Question: which biaxial strain in the (0001) plane gives SrGaGeH (P3m1) a mean nearest-neighbour distance of 2.1046 Å, to within 0.0006 Å? Runs with UPET at the PET-OMAD-S+D3(BJ) level settle it. The calculations are limited to 0, +0.5, +1 and +1.5 %.

Starting at 0 %, we obtain 2.0915 Å.

+0.5 % is run next, because the value is too low and stretching a crystal usually moves its atoms apart. It gives 2.0958 Å.

A straight line through the last two runs reaches the target near +1.52 %. The nearest available setting, +1.5 %, gives 2.1045 Å.

The result is within tolerance, which ends the search after three runs.